One candidate at a time, the volume per atom of 12 crystals of space group R32 is calculated with PBE in VASP 6.6.1 until one lies within 0.80 Å³ of 30.75 Å³.

Known in advance, the mean atomic mass of the candidates is shown below.

| candidate | mean atomic mass (u) |
|---|---|
| SnF5 | 35.6 |
| Au2SiSbN3 | 83.7 |
| Ca2Si3N3 | 25.8 |
| V2AlN3 | 28.5 |
| Ga3Bi2N3 | 83.6 |
| InWTe3 | 136.3 |
| Si3Sn4 | 79.9 |
| Zr2F3 | 47.9 |
| Mo3Si4 | 57.2 |
| HfB3N | 45.0 |
| Mg3O2 | 21.0 |
| Si3N2 | 22.5 |

The choice draws on earlier results for crystals of space group R32: those with a higher mean atomic mass mostly show a larger volume per atom.

1. The search opens with HfB3N, which gives 10.00 Å³.
2. This is too low, so a crystal with a higher mean atomic mass is next: InWTe3, with 136.3 u. It gives 30.45 Å³.

With this result, the crystal sought has been found.